Finding a crystal with a target effective hole mass among crystals of three elements

We have 11 crystals of three elements and want one with an effective hole mass of 0.724 mₑ, give or take 0.070 mₑ. Each candidate gets its own rev-vdW-DF2 calculation in VASP 6.6.1. The table below shows the band gap of every candidate, taken from earlier calculations.

```
candidate        band gap (eV)
BaSnO2 (P4/nmm)          1.691
Ge3SnI8 (P-6m2)          1.196
Ge3SO6 (P2_1/m)          3.002
SiGeP2 (R3m)             0.886
Ge3Te2Se (P3m1)          0.569
ScNbO4 (P-4m2)           1.736
Cr2I3Cl3 (Amm2)          0.863
GeSnS2 (Cmc2_1)          0.789
NaPO3 (R3m)              2.730
W4Te3Se5 (Cm)            0.861
ZnSnO2 (Imma)            1.448
```

Among crystals of three elements, a larger band gap mostly goes with a larger effective hole mass, according to earlier results. The search uses this to pick its next candidate. The first candidate is Cr2I3Cl3, and its effective hole mass comes out at 2.129 mₑ. That is too high, so we pick a crystal with a smaller band gap: Ge3Te2Se, with 0.569 eV. It gives 0.201 mₑ. A linear estimate from the last two results points to a band gap near 0.649 eV. The closest candidate left is GeSnS2, at 0.789 eV, which yields 0.352 mₑ. Since the value lies below the target, we choose W4Te3Se5 for its larger band gap, 0.861 eV. Its result is 1.104 mₑ. Here the trail runs out. To reach 0.724 mₑ, the crystal should have a band gap between 0.789 eV and 0.861 eV, judging by the results so far and the rule that steers the search. None of the remaining candidates lies in that range. The nearest result comes from GeSnS2, which reaches 0.352 mₑ.